# Among crystals that contain zirconium: which crystal has the mean nearest-neighbour distance we need

Which of 10 crystals that contain zirconium has a mean nearest-neighbour distance of 2.77 Å, within 0.02 Å? We calculate the mean nearest-neighbour distance with PET-OMAD-S in UPET, one candidate at a time.

The table below gives the known mean atomic mass of each candidate.

| candidate | mean atomic mass (u) |
|---|---|
| Zr2AsN (P4/mmm) | 68 |
| ZrTiO4 (Pc) | 34 |
| Ba3Zr2Te3S4 (I4mm) | 92 |
| ZrAl2 (P6_3/mmc) | 48 |
| ZrTi3Nb2N6 (P3m1) | 42 |
| ZrHf3Ti2C3N3 (P31m) | 67 |
| ZrMoP2 (P-6m2) | 62 |
| ZrHfNbN3 (P-3m1) | 67 |
| BaZr3Pb2O9 (Amm2) | 65 |
| ZrRuSi (P-62m) | 73 |

Earlier results give us a rule of thumb for crystals that contain zirconium. When the mean atomic mass is higher, the mean nearest-neighbour distance is mostly larger too. This guides which candidate we try. Our first calculation is for BaZr3Pb2O9. It gives 2.14 Å. We are below the target. So we look for a higher mean atomic mass. Ba3Zr2Te3S4, at 92 u, gives 2.76 Å. That is close enough to 2.77 Å. This crystal is the one we wanted.